Task: find the biaxial strain in the (001) plane at which Pt2Si (I4/mmm) has a strain normal to the plane of -0.65 % (tolerance 0.10 %). Method: PBEsol, in the unnamed plane-wave code. The admissible settings are -1, -0.5, +0.5 and +1 %, and no others.

Starting at -0.5 %: 0.59 %.

The value so far is too high. Since a crystal that is stretched in a plane usually gets thinner across it, the next setting is +1 %, on the side this indicates. It gives -1.20 %.

The last two runs, joined by a straight line, put the target near +0.54 %. Run at +0.5 %, the closest available: -0.59 %.

That meets the target: +0.5 %, with -0.59 %, after three runs.